## Identification of a crystal with a given band gap among crystals of space group R3m that contain arsenic

The question is which of 9 crystals of space group R3m that contain arsenic has a band gap of 0.447 eV, within 0.050 eV. The band gap is calculated for one candidate at a time with LDA in SIESTA 5.4.2. The structures used here are those obtained earlier by relaxation with PBEsol. Known values of the mean atomic mass for the candidates are as follows.

```
candidate     mean atomic mass (u)
Ga2AsP                       61.34
GaSb3As3P                    86.34
Al3GaAs3P                    50.80
AlGa6As7                     69.27
Al2AsP                       39.96
Al2SbAs                      62.66
Al3In2Sb2As3                 77.89
In4Sb2AsP                   101.09
In2AsP                       83.88
```

The selection relies on a trend found earlier for crystals of space group R3m that contain arsenic: a higher mean atomic mass mostly accompanies a smaller band gap. The search begins with Al2AsP. Its band gap is 1.286 eV. Since the value is too high, the search moves to a higher mean atomic mass and takes Al2SbAs (62.66 u), which yields 0.430 eV. With this result the search among the crystals is complete, after two runs.